**Screening crystals of four elements for a wanted bulk modulus**

Target: a bulk modulus of 83.5 GPa, within 6.0 GPa, for one of 12 crystals of four elements. Calculations are done one at a time with PET-OMat-S in UPET.

From previous calculations, the volume per atom of each candidate is listed below.

```json
[
  {"candidate": "LuFeNiO4", "structure": "R3m", "volume per atom (Å³)": 12.30},
  {"candidate": "B3SbAsP", "structure": "Imm2", "volume per atom (Å³)": 14.57},
  {"candidate": "TaVTe5Se3", "structure": "P1", "volume per atom (Å³)": 26.53},
  {"candidate": "HfTiCuP3", "structure": "Pmm2", "volume per atom (Å³)": 15.58},
  {"candidate": "CdFe2Co4Si", "structure": "R-3m", "volume per atom (Å³)": 12.12},
  {"candidate": "ZnIn3Se3S", "structure": "Pm-3m", "volume per atom (Å³)": 23.61},
  {"candidate": "InBSbN", "structure": "P3m1", "volume per atom (Å³)": 17.81},
  {"candidate": "Pd4Pt2SiGe2", "structure": "Pm", "volume per atom (Å³)": 15.30},
  {"candidate": "Al2GaIn3Sb6", "structure": "P3m1", "volume per atom (Å³)": 33.28},
  {"candidate": "Zn3HgTe3S", "structure": "P3m1", "volume per atom (Å³)": 28.88},
  {"candidate": "TaWCN", "structure": "P-6", "volume per atom (Å³)": 11.47},
  {"candidate": "VIn2CS", "structure": "P-6m2", "volume per atom (Å³)": 19.33}
]
```

Guide for the choice: in earlier results for crystals of four elements, a larger volume per atom mostly comes with a lower bulk modulus.

Beginning with Pd4Pt2SiGe2 gives 163.1 GPa. The result is above target. Next comes ZnIn3Se3S, whose volume per atom is larger at 23.61 Å³, and it gives 50.0 GPa. On a linear estimate, the required volume per atom is about 21.15 Å³. The nearest remaining crystal, VIn2CS with 19.33 Å³, gives 74.9 GPa. By a straight-line estimate the target lies at a volume per atom of about 17.85 Å³. Next is InBSbN (17.81 Å³), the closest left: 80.7 GPa. That matches. Search done after four runs.